The question here concerns La2CoO4 (I4/mmm): for what biaxial strain in the (110) plane is its density equal to 7.02 g/cm³, within 0.01 g/cm³? I address it with PBE, as implemented in VASP. The available data are limited to the settings -2, -1, 0, +1 and +2 %.

I started the search at 0 %, where the value comes out as 7.10 g/cm³. The search has so far produced a value that is too high. As stretching a crystal usually lowers its density, the setting to try next is +1 %. Its result is 7.03 g/cm³. This lies within the tolerance of the target, so I end the search here, after two runs.